This search covers 9 crystals that contain caesium. It looks for an electronic permittivity of 2.4, within 0.1. Each run is a PBEsol calculation in VASP for a single candidate.

Known values of the band gap from earlier calculations are listed for all candidates.

```
candidate	structure	band gap (eV)
Cs2PtI2Cl2	Cmmm	1.39
Cs2SnCl6	Fm-3m	2.61
Cs3LiBr4	Pm-3m	3.47
CsMgF3	cubic perovskite	6.88
CsRb5O6	Imm2	1.79
CsYO2	P6_3/mmc	2.77
CsCdP3O6	R3	3.15
CsPH2O4	P2_1	5.31
Cs2TaNbO6	P4/mmm	1.34
```

Earlier results cover crystals that contain caesium. Within this group, the electronic permittivity is mostly lower when the band gap is larger. This trend guides the next choice. The first calculation is for CsRb5O6. The result is 2.9. The last result is too high. A crystal with a larger band gap is next. This is Cs2SnCl6, with a band gap of 2.61 eV. It gives 3.0. The rule of thumb fails for Cs2SnCl6. Its result lies further from the target. Other factors besides the band gap matter. Since the value is too high, Cs3LiBr4 follows. Its band gap of 3.47 eV is larger. The calculation gives 2.7. The value lies above the target. So the next candidate should have a larger band gap. CsPH2O4 is chosen, at 5.31 eV. Its result is 2.4. This is the crystal looked for. The search concludes.